# Search for a target band gap among crystals that contain nitrogen

Among 14 crystals that contain nitrogen, one with a band gap of 6.12 eV within 0.20 eV is sought. Each candidate is calculated separately using PBE0@PBE in GPAW. Structural relaxation had been carried out beforehand with PBE. The mean atomic mass of each candidate is already known and is listed below.

| candidate | structure | mean atomic mass (u) |
|---|---|---|
| Y2InN3 | C2/c | 56 |
| ZnSiN2 | R-3m | 30 |
| AlGa2P2N | Imm2 | 40 |
| SrMg2N2 | P-3m1 | 33 |
| AlGa5N6 | P31m | 38 |
| AlGaInN3 | Cm | 42 |
| Si5PbN8 | Pm | 33 |
| Al2Ga2P3N | Cm | 38 |
| Ge3N4 | Fd-3m | 39 |
| Al2BN3 | Cmc2_1 | 18 |
| HfSi2Ge3N8 | Pm | 40 |
| InAlN2 | Pmc2_1 | 42 |
| AlN | wurtzite | 20 |
| GaInN2 | Cm | 53 |

The choice was guided by earlier results for crystals that contain nitrogen, in which a higher mean atomic mass mostly comes with a smaller band gap. Starting with Ge3N4, the calculated band gap is 3.83 eV. The value is under the target. Next is AlN, whose mean atomic mass is lower, at 20 u. The result is 6.00 eV. This crystal is therefore the one that was looked for.